The search covers 9 crystals of space group R3m. Target: a minimum direct gap of 3.13 eV, tolerance 0.07 eV. Each candidate is calculated separately with TASK in VASP 6.6.1. The geometries used here come from an earlier relaxation with r2SCAN.

Known mean atomic mass for all candidates:

```json
[
  {"candidate": "Sc2GaIn2N5", "mean atomic mass (u)": 45.93},
  {"candidate": "B5SbAs3P", "mean atomic mass (u)": 43.16},
  {"candidate": "InAlSb2", "mean atomic mass (u)": 96.33},
  {"candidate": "Ga5SbAs3P", "mean atomic mass (u)": 72.61},
  {"candidate": "Ga4AsP3", "mean atomic mass (u)": 55.84},
  {"candidate": "Al5SbAs3P", "mean atomic mass (u)": 51.24},
  {"candidate": "InGaZnO4", "mean atomic mass (u)": 44.85},
  {"candidate": "ZnAlGaO4", "mean atomic mass (u)": 32.30},
  {"candidate": "Al7As3P4", "mean atomic mass (u)": 38.40}
]
```

For crystals of space group R3m, earlier results show that those with a higher mean atomic mass mostly have a smaller minimum direct gap. The next candidate is chosen on this basis.

Candidate 1: Ga5SbAs3P. Result: 0.56 eV. To raise the value, a crystal with a lower mean atomic mass is taken: ZnAlGaO4, at 32.30 u. Its result is 3.52 eV. Joining the last two results by a straight line gives a mean atomic mass of roughly 37.61 u for the target. The closest candidate left is Al7As3P4, with 38.40 u. It gives 3.14 eV. This is the crystal sought, and the search ends.